This section seeks the shear strain between [010] and [001] for which AlGaBP3 (C222_1) attains a minimum direct gap of 2.684 eV, allowing a deviation of 0.006 eV. The minimum direct gap is calculated with PBE0@PBE using GPAW 26.7.0. Prior to these calculations, the crystal structures were relaxed with PBE. Runs were possible at 0, +1.5, +3 and +4.5 % only, and the discussion below is confined to these settings.

As a starting point, the calculation at +4.5 % gives 2.624 eV. An extreme setting was chosen for the first run, and the result falls short of the target. Consequently the search is confined to one side of the range. The next run, at +1.5 %, returns 2.745 eV.

A linear estimate based on the last two runs places the target near +3.0 %. The closest setting that can be used is +3 %, and there the result is 2.687 eV. The result agrees with the target of 2.684 eV to within the tolerance, so no further runs are required.